For HfTiMo2CN3 (P3m1), the strain along [1-100] under uniaxial stress is varied until the volume per atom reaches 10.372 Å³ within 0.010 Å³. Each run is a PET-OMAD-S calculation in UPET. No values are stored for settings other than 0, +1.2, +2.4 and +3.6 %.

The first run, at +3.6 %, gives 10.505 Å³. So far the result is too high, and stretching a crystal usually gives it more volume. This points to +1.2 % as the next setting. It gives 10.372 Å³. With the target of 10.372 Å³ met within the tolerance, the search ends.